The volume per atom of Ru2W3Mo (Amm2) as a function of pressure

The question for Ru2W3Mo (Amm2) is at which pressure its volume per atom reaches 14.626 Å³, within 0.030 Å³. We answer it with PBEsol calculations in VASP 6.6.1. The calculations can only be run at the following settings: 0, 4, 8 and 16 GPa.

We start at 4 GPa and obtain 14.795 Å³. As pressure lowers the volume per atom, and the present value is too high, the search moves towards 16 GPa. With this setting we obtain 14.304 Å³. The linear estimate from the last two runs is about 8.1 GPa. The nearest available setting is 8 GPa, and there the value is 14.621 Å³. This is within the tolerance of the target, so the search ends here.

For reference, the runs described in this section are gathered below, listed in the order in which they were performed.

```
pressure (GPa)  volume per atom (Å³)
4                             14.795
16                            14.304
8                             14.621
```